## The biaxial strain in the (0001) plane at which MnRuAs (P-62m) reaches the maximum atomic spin moment I was after

My question here is simple: what biaxial strain in the (0001) plane brings the maximum atomic spin moment of MnRuAs (P-62m) to 3.540 μB, give or take 0.005 μB? To find out, I ran PBE calculations in Quantum ESPRESSO 7.5. I could only run the calculations at -3, -2, -1 and 0 %, so the answer has to come from those settings.

My first run, at 0 %, gives 3.605 μB. At the edge of the available range, the first setting gives a value above the target. The search is thus restricted to one side. Setting -1 % is tried next and yields 3.574 μB. Fitting a straight line to the last two runs points to about -2.1 %. The nearest setting, -2 %, gives 3.538 μB. Since this is within the tolerance, there was no need for another run.